Finding the biaxial strain in its plane that gives FeBr2 (single layer) a chosen film height

This section searches for the biaxial strain in its plane that gives FeBr2 (single layer) a film height of 2.93 Å, within 0.01 Å, using PBEsol in GPAW 26.7.0. Calculations are available only at the following settings: 0, +1, +2 and +3 %.

At 0 %, the first calculation gives 3.00 Å. With the first result too high and the first setting already at the edge of the range, there is only one direction left to search. Running +1 % next gives 2.97 Å. A straight line through the last two runs reaches the target at about +2.3 %. The nearest setting available is +2 %, which gives 2.93 Å. This meets the target within the tolerance, and the search is complete after three runs.